Here we look for a crystal with a change in volume per atom of 1.696 %, within 0.200 %, among 14 point defects in crystals that contain selenium. One candidate at a time is calculated with PBE using the unnamed plane-wave code. The table below collects the distance to the site's neighbours for all candidates, known from earlier calculations.

```
candidate      crystal structure                                                              defect  mean distance to neighbours (Å)
Zn3Hg3Te2Se3S               P31m                                           B-doped, cell of 36 atoms                           2.2222
InAgSe2                    I-42d                                          Mg-doped, cell of 32 atoms                           2.6398
NbAu3Se3S                    R3m                                           W-doped, cell of 32 atoms                           2.4272
Cd2TeSe                      R3m                                           I-doped, cell of 28 atoms                           3.1289
Ge4SeS3                       Cm                                          Ga-doped, cell of 32 atoms                           2.8498
CdHg4TeSe4                  Imm2                                          Zn-doped, cell of 30 atoms                           2.5174
Sn4TeSe2S5                    Cm                                           I-doped, cell of 24 atoms                           3.1180
Zr2Sn2SeS7                    Cm                                          Cl-doped, cell of 24 atoms                           2.8297
ZnCdSeS                     P3m1                                          Al-doped, cell of 36 atoms                           2.3855
Mg4TeSe3                     R3m  As-doped, −3% biaxial strain in the (0001) plane, cell of 32 atoms                           2.5559
Ti2SeS                      Imm2                                          Nb-doped, cell of 32 atoms                           2.5718
NaLaSeO                      R3m                                          Cl-doped, cell of 52 atoms                           2.9509
FeCuSeO                     P3m1                                                              25% Cl                           2.5602
Hg2SnSe4                     I-4                                                              10% Li                           2.6188
```

Earlier results for point defects in crystals that contain selenium show that those with a larger distance to the site's neighbours mostly have a larger change in volume per atom. We can use this to guide the choice.

We begin with As-doped Mg4TeSe3. Its calculated change in volume per atom is 0.695 %. That falls short, so the next candidate is Mg-doped InAgSe2, with a larger distance to the site's neighbours of 2.6398 Å. Its result is 0.799 %. This is too low, so a crystal with a larger distance to the site's neighbours is taken next: Cl-doped Zr2Sn2SeS7, with 2.8297 Å. It gives 1.647 %. That value is close enough to the target of 1.696 %, and this crystal is the one the search was after. It took three runs.